## Tuning the volume per atom of MoSi2C3 (P3m1) through the biaxial strain in the (0001) plane

The volume per atom of MoSi2C3 (P3m1) depends on the biaxial strain in the (0001) plane. We look for the biaxial strain in the (0001) plane that gives 11.450 Å³, within 0.010 Å³. For this we run PET-OMat-S calculations in UPET. The runs are limited to 0, +0.5, +1 and +1.5 %.

The first run is at +1 %. It gives 11.410 Å³. Our value is too low. It is known that stretching a crystal usually gives it more volume. This points to +1.5 % as the next setting. With +1.5 %, the value is 11.483 Å³. The target, 11.450 Å³, falls between the results for +1 % and +1.5 %. No setting lies between these two. Neither result is close enough. The best available is +1.5 %, which gives 11.483 Å³. Linear interpolation puts the target at about +1.27 %.